## Search among crystals that contain silicon for a target estimated Vickers hardness

Which of 9 crystals that contain silicon has an estimated Vickers hardness of 4.05 GPa, within 0.60 GPa? To answer this, I calculated the estimated Vickers hardness of one candidate after another with GFN1-xTB in tblite.

The mean nearest-neighbour distance of each candidate is known from earlier calculations and is listed below.

<table>
<tr><th>candidate</th><th>mean nearest-neighbour distance (Å)</th></tr>
<tr><td>Si5Ge2Sn (Amm2)</td><td>2.45</td></tr>
<tr><td>SiGe (P-6m2)</td><td>2.46</td></tr>
<tr><td>Si2CN4 (P2_1/m)</td><td>1.59</td></tr>
<tr><td>SiC4 (R-3m)</td><td>1.62</td></tr>
<tr><td>Si7SnC8 (F-43m)</td><td>1.94</td></tr>
<tr><td>Si5Ge4SnC2 (Cm)</td><td>2.16</td></tr>
<tr><td>Si5Sn3 (P-4m2)</td><td>2.53</td></tr>
<tr><td>SiGe4Sn (P3m1)</td><td>2.49</td></tr>
<tr><td>Si3Ge3SnC (P3m1)</td><td>2.27</td></tr>
</table>

In earlier results for crystals that contain silicon, the ones whose mean nearest-neighbour distance is larger mostly have an estimated Vickers hardness that is lower. This trend, which I apply only within crystals that contain silicon, guided the choice. Starting with Si2CN4, I obtain 16.56 GPa. To bring the result down, I turned to Si7SnC8, which has a larger mean nearest-neighbour distance of 1.94 Å. Its result is 19.14 GPa. The result for Si7SnC8 moved away from the target, contrary to the rule of thumb, so the mean nearest-neighbour distance is clearly not the only factor. I continued the search from here. To bring the result down, I turned to Si5Ge2Sn, which has a larger mean nearest-neighbour distance of 2.45 Å. Its result is 5.02 GPa. A linear estimate from the last two points gives a mean nearest-neighbour distance of about 2.49 Å, so I chose SiGe4Sn, whose mean nearest-neighbour distance of 2.49 Å is the nearest among the remaining candidates. This gives 4.27 GPa. That is within the tolerance of the target, and I stopped the search at this crystal.